Biaxial strain in the (0001) plane as a handle on the mean nearest-neighbour distance of Ga3PN2 (P3m1)

The goal is a mean nearest-neighbour distance of 2.0616 Å, within 0.0004 Å, for Ga3PN2 (P3m1). The setting to adjust is the biaxial strain in the (0001) plane, and each run uses PBE in SIESTA. The settings that can be run are -3, -2, -1 and 0 %, and nothing in between.

The search begins at -2 %, which gives 2.0558 Å.

So far the result is too low, and it is known that stretching a crystal usually moves its atoms apart. The search therefore continues with 0 % and obtains 2.0613 Å.

This result lies within the tolerance, and the search ends here.